### Finding a target transverse speed of sound among crystals that contain oxygen

In this exercise I search 12 crystals that contain oxygen for a transverse speed of sound of 2.436 km/s, within 0.050 km/s, calculating one candidate at a time with PBEsol in the unnamed code. For each candidate, the volume per atom is known from earlier work, and I collect the values in the following table.

| candidate | volume per atom (Å³) |
|---|---|
| Mg2SiSnO6 (R3) | 10.0 |
| Ba2TaAlO6 (Fm-3m) | 12.5 |
| TiSi2GeO8 (C2) | 16.5 |
| Li2TaNbO6 (R-3) | 10.6 |
| AlInCu2O4 (C2/m) | 11.8 |
| SnSiO4 (F-43m) | 22.4 |
| Al2GaInCu4O8 (C2/m) | 11.1 |
| TiO2 (P6_222) | 19.6 |
| Ba2InSbO6 (P4/mmm) | 14.3 |
| WMoO6 (Amm2) | 14.0 |
| Gd3YSc4O12 (Pm) | 12.2 |
| Sr3Zr2TiO9 (Cmmm) | 13.3 |

I choose the candidates using a trend from earlier results: among crystals that contain oxygen, the transverse speed of sound is mostly lower where the volume per atom is larger.

The first candidate is Al2GaInCu4O8, and its transverse speed of sound comes out as 3.287 km/s. This is too high, so I take a crystal with a larger volume per atom next: TiSi2GeO8, whose volume per atom is 16.5 Å³. It gives 2.999 km/s. I need a lower value, so I go to a crystal with a larger volume per atom. For TiO2, with 19.6 Å³, I get 2.423 km/s. So this crystal is the one I wanted, and I stop here.